## Volume per atom of AlGaInN3 (P3m1) as a function of biaxial strain in the (0001) plane

Question: at which biaxial strain in the (0001) plane does the volume per atom of AlGaInN3 (P3m1) reach 12.418 Å³, within 0.020 Å³? We answer this with MACE-MPA-0 calculations in MACE. The list of possible settings is fixed: -2.25, -1.5, -0.75 and 0 %. Runs at other settings are not possible.

Starting point: 0 %. This gives 12.577 Å³. The last result is too high. The relevant physics is that stretching a crystal usually gives it more volume. -1.5 % lies on the side this suggests. Its result is 12.278 Å³. A linear estimate from the last two points puts the target near -0.80 %. We run -0.75 %, the closest setting. It gives 12.427 Å³. This value is close enough to the target of 12.418 Å³. The search took three runs.